Which of the crystals of space group Pm has the wanted minimum direct gap

Which of 13 crystals of space group Pm has a minimum direct gap of 1.248 eV, within 0.030 eV? The minimum direct gap is calculated with PBE+D3(BJ) in the unnamed plane-wave code, one candidate at a time. The volume per atom of every candidate has been calculated before. These values appear in the table.

```
candidate     volume per atom (Å³)
Zr4Se3S5                    22.876
In8Se5S3                    28.405
GaInSe2                     26.805
W4Se7S                      19.552
Mo4Se7S                     19.436
Sc3SbTe3Se3                 26.933
Bi4SeS5                     25.957
W2Mo2SeS7                   17.691
InBi2SbTe4S2                29.431
Ga8Se5S3                    23.486
Sn4Se3S5                    23.737
Al8Se5S3                    23.467
Sb4Te2SeS3                  26.653
```

Earlier results for crystals of space group Pm show that a larger volume per atom mostly goes with a smaller minimum direct gap. This guides the choice among these candidates. The first candidate is GaInSe2. Its minimum direct gap comes out at 0.474 eV. Since the result is too low, the next choice is W2Mo2SeS7, with a smaller volume per atom of 17.691 Å³. The calculation gives 1.349 eV. Drawing a straight line through the last two points gives a volume per atom near 18.743 Å³. Mo4Se7S, at 19.436 Å³, is the nearest remaining choice. It yields 1.055 eV. The range from 17.691 Å³ to 19.436 Å³ is where the wanted volume per atom should lie. That range follows from the results so far and the rule that guided the search. It contains no untried candidate. The closest result was 1.349 eV, for W2Mo2SeS7. The search ends here without a match.